## Search over strain along [110] under uniaxial stress for a target volume per atom of SiC (zinc blende)

Runs with PBE+D3(BJ) in VASP were carried out on SiC (zinc blende) to find the strain along [110] under uniaxial stress that gives a volume per atom of 10.277 Å³, within 0.009 Å³. For this question, results can be obtained at -2.4, -1.6, -0.8 and 0 % only.

A first run was made at −0.8 %, giving 10.213 Å³.

The value obtained so far is too low. Since stretching a crystal usually gives it more volume, the next run is made with 0 %, which gives 10.271 Å³. This agrees with the target of 10.277 Å³ within the tolerance. The search is therefore completed, after two runs.